Targeting a specified electron affinity in Zr3Hf2S10 (single layer) through control of biaxial strain in its plane

Calculations with PBE, performed in the unnamed plane-wave code, are used to determine the biaxial strain in its plane at which the electron affinity of Zr3Hf2S10 (single layer) equals 5.139 eV to within 0.010 eV. Calculations are available only at the following settings: -2.4, -1.2, 0, +1.2 and +2.4 %.

A first calculation is made at 0 % and returns 5.242 eV.

The value is too high. Since one run alone does not indicate the direction, a further calculation is performed at +1.2 %. It yields 5.189 eV.

The last two results, joined by a straight line, point to about +2.3 %. Calculation at the nearest available setting, +2.4 %, returns 5.138 eV.

The target of 5.139 eV is thereby met within the tolerance, and the search stops here.